Selection from crystals of space group I4/mmm that contain palladium for a given maximum atomic spin moment

8 crystals of space group I4/mmm that contain palladium are candidates. Target maximum atomic spin moment: 0.8 μB, within 0.1 μB. Each is calculated in turn with PBE in GPAW. Each candidate already has a calculated density of states near the Fermi level, listed below.

```
candidate,DOS within 0.2 eV of the Fermi level (states/eV per atom)
Co2Pd,0.93
Fe2PdPt,0.67
MnPd3,0.87
Ni3Pd,1.66
MnNi2Pd,1.38
Co2PdPt,1.20
CoNi2Pd,1.32
Ni2PdPt,1.50
```

For crystals of space group I4/mmm that contain palladium, earlier results link a higher density of states near the Fermi level mostly to a smaller maximum atomic spin moment, which guides the next choice.

The first candidate, Co2Pd, gives 1.8 μB.

The result is too high, so CoNi2Pd follows, its density of states near the Fermi level higher at 1.32 states/eV per atom. Result 1.9 μB.

CoNi2Pd moved away from the target, against the rule of thumb, so density of states near the Fermi level is not all that counts. The search continues. To bring the result down, Ni3Pd was tried, having a higher density of states near the Fermi level of 1.66 states/eV per atom. It gives 0.8 μB.

It is within tolerance, so this is the crystal sought.